Matching a wanted Fermi velocity in Pt3Sn (Cu3Au type) by changing the pressure

For Pt3Sn (Cu3Au type), I look for the pressure at which the Fermi velocity comes to 3.300 ×10⁵ m/s, within 0.009 ×10⁵ m/s, using LDA in GPAW 26.7.0. I can run the calculations at 0, 3, 6, 9 and 12 GPa and at no other settings.

Starting at 12 GPa, I get a value of 3.343 ×10⁵ m/s.

The first run was made at an extreme of the available settings, and the value obtained was too high. Only the settings on one side therefore remain, and 9 GPa is taken next. It gives 3.300 ×10⁵ m/s.

This lies within the tolerance, so I stop the search.